Setting the volume per atom of CoNiCuSn (P2_1/m) by strain along [001] under uniaxial stress

At what strain along [001] under uniaxial stress does the volume per atom of CoNiCuSn (P2_1/m) reach 13.462 Å³, within 0.006 Å³? Calculations with PBE in VASP answer this. The available settings are -1.5, -0.75, 0, +0.75 and +1.5 %. No others can be computed.

The first setting tried is +1.5 %. It yields 13.537 Å³. The result is too high, and stretching a crystal usually gives it more volume. So 0 % is the next setting. It yields 13.475 Å³.

The value moved toward the target but did not reach it. A run further on, at −0.75 %, gives 13.445 Å³. Between −0.75 % and 0 % there is no further setting to try. Their results enclose 13.462 Å³ but lie outside the tolerance. 0 % comes closest, with 13.475 Å³. Interpolating gives roughly −0.33 %.